Which of the 10 films with (10-10) faces has an ionisation energy of 4.5 eV, to within 0.1 eV? The ionisation energy is calculated for one candidate at a time with SCAN in VASP. The geometries used here were obtained from an earlier relaxation with PBEsol.

For reference, the table below lists the band gap of every candidate, taken from earlier calculations.

| candidate | crystal structure | film | band gap (eV) |
|---|---|---|---|
| CdPbS2(10-10) | R-3m | 5.8 Å | 1.39 |
| AlSb(10-10) | wurtzite | 15.1 Å | 1.16 |
| ScAl5SeC3S2(10-10) | – | 10 Å, Sc at the surface | 1.81 |
| AlN(10-10) | wurtzite | 16.2 Å | 3.17 |
| HgS(10-10) | P3_221 | 11.9 Å | 1.80 |
| AlAs(10-10) | wurtzite | 17.4 Å | 1.83 |
| Al5InSeC3S2(10-10) | – | 10 Å, In at the surface | 1.14 |
| Mg2ZnO3(10-10) | P-3m1 | 10.4 Å | 0.32 |
| Al6SeC3S2(10-10) | – | 10 Å, Al at the surface | 1.86 |
| SiGe(10-10) | wurtzite | 16.9 Å, H-capped | 0.86 |

The choice of candidate is guided by earlier results for films with (10-10) faces: in these, the band gap and ionisation energy mostly rise together, so a larger band gap points to a higher ionisation energy.

For the first candidate, Al6SeC3S2(10-10), the result is 4.9 eV.

The result lies above the target. We therefore move to a smaller band gap and try CdPbS2(10-10) (1.39 eV), which gives 5.2 eV.

This goes against expectation: CdPbS2(10-10) brings the value further from the target, so factors other than the band gap play a part. The search proceeds. As the value exceeds the target, a crystal with a smaller band gap is chosen next. This is SiGe(10-10), at 0.86 eV, and the result is 4.5 eV.

This crystal meets the target of 4.5 eV, which concludes the search after three runs.